This section searches 11 crystals that contain nickel for an effective electron mass of 2.47 mₑ, with a tolerance of 0.06 mₑ. We compute the effective electron mass of one candidate after another with r2SCAN in VASP 6.6.1.

Earlier calculations give the band gap of each candidate, as the following table lists.

| candidate | structure | band gap (eV) |
|---|---|---|
| NiP2 | C2/c | 0.6 |
| YVNi2Sn2 | R3m | 0.4 |
| CaMgNi4O8 | I-4 | 0.4 |
| Na2CrNiF7 | Imma | 3.0 |
| Zr4NiPt3Ge4 | R3m | 1.0 |
| K4MgNi3F12 | Im-3m | 2.4 |
| HfNiSi | half-Heusler | 0.8 |
| ScNiAs | half-Heusler | 0.6 |
| La2NiHgO6 | R-3 | 1.1 |
| LiGaNiCl6 | P-31c | 1.8 |
| TiNi2O4 | spinel | 1.9 |

Earlier results for crystals that contain nickel show that those with a larger band gap mostly have a larger effective electron mass. This guides the choice of candidates.

1. A first calculation, for La2NiHgO6, returns 2.04 mₑ.
2. The value lies below the target. We therefore choose LiGaNiCl6, with a larger band gap of 1.8 eV, and obtain 1.60 mₑ.
3. Here LiGaNiCl6 departs from the expected trend and moves away from the target, so more than the band gap matters. The search continues. Since the result falls short of the target, the next candidate has a larger band gap. We take Na2CrNiF7 (3.0 eV) and find 2.45 mₑ.

The result meets the target of 2.47 mₑ, so this crystal is the one sought.